The question here is at which share of Cd replaced by Zn the mean nearest-neighbour distance of CdAs2 (I4_122) reaches 2.528 Å, to within 0.003 Å. We answer it with PBEsol calculations in the unnamed plane-wave code. Runs were not possible at arbitrary settings. We could use 0, 25, 50, 75 and 100 % and no others.

The first run, at 50 %, gives 2.496 Å.

The value is below the target. With only one point we cannot yet say in which direction to move, so we try 75 % next and get 2.482 Å.

Since the result moved further from the target, we switch to the other side and run at 0 %, which yields 2.528 Å.

This result meets the target within the tolerance, so we stopped the search at this point.